## Matching a target minimum direct gap within crystals of space group P4/mmm that contain oxygen

The target is a minimum direct gap of 2.52 eV, within 0.06 eV, among 8 crystals of space group P4/mmm that contain oxygen. We evaluate the candidates singly with evGW0@r2SCAN in VASP 6.6.1. Before these calculations, we relax the crystal structures with HSE06.

Each candidate comes with a known mean atomic mass, listed below.

| candidate | mean atomic mass (u) |
|---|---|
| CaSn2PbO6 | 58 |
| BaCaSn2O6 | 51 |
| SrSc2ZrO6 | 36 |
| SrCaSn2O6 | 46 |
| ZrGe2SnO6 | 45 |
| ZrSnPb2O6 | 72 |
| SrSc2HfO6 | 45 |
| Sr2ZrSnO6 | 48 |

The search draws on earlier results for crystals of space group P4/mmm that contain oxygen, in which the minimum direct gap is mostly larger where the mean atomic mass is higher.

The search starts with SrCaSn2O6 and yields 4.06 eV. Since the value lies above the target, we choose a lower mean atomic mass and calculate SrSc2ZrO6 (36 u), which gives 2.49 eV. It is the crystal the search is after, so no further candidate is checked.